Choosing the pressure that gives BAs (zinc blende) a target minimum direct gap

Here is a search problem. For BAs (zinc blende), at which pressure does the minimum direct gap come to 3.612 eV within 0.010 eV? The runs use GFN1-xTB in tblite. For this exercise, a calculation can be done at 0, 3, 6 and 12 GPa, but not in between or beyond these values.

The first run, at 0 GPa, gives 3.499 eV.

We began at one end of the range and got a value below the target. The search can only continue in one direction now. Trying 3 GPa gives 3.554 eV.

Drawing a straight line through the last two points, we expect the target near 6.2 GPa. We run the closest setting, 6 GPa, and get 3.608 eV.

This meets the target of 3.612 eV within the tolerance, which took three runs in all.